Using SIESTA with LDA, we determine the biaxial strain in the (0001) plane at which the band gap of AlBN2 (P3m1) comes to 3.91 eV, allowing a tolerance of 0.03 eV. Runs are limited to -3.6, -2.4, -1.2 and 0 %, and no intermediate settings are available.

At 0 %, the starting point, the result is 4.09 eV.

A value that is too high at the outermost setting leaves only one direction for the search. The next run therefore used -2.4 %, and the value obtained was 3.67 eV.

The last two results define a straight line that meets the target at about -1.0 %. At -1.2 %, the nearest setting available, the value is 3.89 eV.

With this, the target of 3.91 eV is met within the tolerance, and the search stops here.

The following table collects all of these runs in the sequence in which they were performed.

| strain (%) | band gap (eV) |
|---|---|
| 0 | 4.09 |
| -2.4 | 3.67 |
| -1.2 | 3.89 |